The effective electron mass of crystals that contain carbon and selection of a candidate with the target value

For a set of 13 crystals that contain carbon, a candidate with an effective electron mass of 0.812 mₑ, within 0.020 mₑ, was sought. The calculations were performed with GPAW and PBEsol, one candidate at a time. The structures used here were obtained from a preceding relaxation with PBE. For each candidate, the band gap obtained in earlier calculations is summarized in the table below.

```
candidate          band gap (eV)
Rb4AuIrC4 (P-3m1)          0.550
Rb4AuRhC4 (P-3m1)          0.627
SiCO4 (I-4)                6.827
Si2GeCO8 (P3)              4.040
HfTiSi8C10 (Cm)            0.942
CdCO3 (R-3c)               2.482
Ti3CO8 (P3m1)              2.492
Si2SnCO8 (C2)              2.789
TiSiC2 (P-4m2)             0.355
ZrSi5C6 (P3m1)             0.702
GeSiC2 (P6_3mc)            1.765
ZnCO3 (R-3c)               3.479
SiSnC2 (P-4m2)             1.021
```

Among crystals that contain carbon, a larger band gap has been found in earlier results to go mostly with a larger effective electron mass, and the selection was guided accordingly.

1. For GeSiC2, the first candidate, the effective electron mass was calculated as 0.375 mₑ.
2. The result lay below the target. Accordingly, a candidate with a larger band gap was selected, namely Si2GeCO8 (4.040 eV), which gave 0.820 mₑ.

Since this result lies within the tolerance, the search was concluded with this crystal.